We search among 8 crystals that contain sulfur for one with a band gap of 3.15 eV. A difference of 0.05 eV is allowed. Each candidate is calculated in turn with PBE+D3(BJ) in Quantum ESPRESSO. Before these calculations, all structures had been relaxed with PBEsol. The table gives the known mean atomic mass of each candidate.

```
candidate           mean atomic mass (u)
BaSrPb2S6 (I-42m)                     83
Cu6Te2Se3S (P3m1)                     75
Cd2HgSeS2 (P3m1)                      95
Na3S2O (P3)                           25
Li6HS2I (C2)                          23
Mg2Cd4Se3S3 (P3m1)                    69
GaCuS2 (P4/mmm)                       49
SrCaPb2S6 (I-42m)                     73
```

For crystals that contain sulfur, earlier results link mean atomic mass and band gap. Where the mean atomic mass is higher, the band gap is mostly smaller. This helps us pick candidates.

1. The first candidate is Mg2Cd4Se3S3. Its band gap comes out as 1.21 eV.
2. This lies below the target. So we move to a lower mean atomic mass. Li6HS2I has 23 u and gives 3.12 eV.

With this crystal the search is complete.